The question here is which of 12 crystals that contain carbon reaches a Young's modulus of 106 GPa, within 10 GPa. Candidates are calculated one after the other with MACE-MPA-0, using MACE 0.3.16. Earlier calculations give the formation energy for every candidate, as shown in the following table.

| candidate | formation energy (eV/atom) |
|---|---|
| HfTaSiC (P4/mmm) | -0.2364 |
| Ti3Nb3C2N4 (P3m1) | -1.1743 |
| Nb4C3N (Fmm2) | -0.3899 |
| TaC (NiAs type) | -0.3507 |
| In2CS (P3m1) | 0.2945 |
| Si5GeSn2C2 (Cm) | 0.2654 |
| SnC (wurtzite) | 0.7356 |
| HfTiC2 (P4/nmm) | -0.8935 |
| Si3Sn2C3 (P3m1) | 0.4847 |
| VSi4C5 (R3m) | -0.1686 |
| Hf2NbMoC4 (Cmm2) | -0.1919 |
| HfVSiC (R3m) | -0.5008 |

Within crystals that contain carbon, previous results show an opposite trend between the two properties: as the formation energy increases, the Young's modulus mostly decreases. The next candidate is chosen with this in mind.

The search begins with Hf2NbMoC4, which gives 158 GPa. To bring the result down, the search picks a crystal with a higher formation energy: VSi4C5 (-0.1686 eV/atom). It gives 272 GPa. Contrary to the rule of thumb, VSi4C5 moved the result away from the target. The formation energy alone does not decide the outcome, and the search goes on. To bring the result down, the search picks a crystal with a higher formation energy: Si3Sn2C3 (0.4847 eV/atom). It gives 93 GPa. By a linear estimate from the last two results, the target corresponds to a formation energy near 0.4373 eV/atom. The closest remaining candidate is In2CS (0.2945 eV/atom), which yields 48 GPa. Against the rule of thumb, the result moved away from the target with In2CS. The formation energy does not account for everything, so the search goes on. To bring the result up, the search picks a crystal with a lower formation energy: Si5GeSn2C2 (0.2654 eV/atom). It gives 99 GPa. The search stops here, since this crystal is the one that was looked for.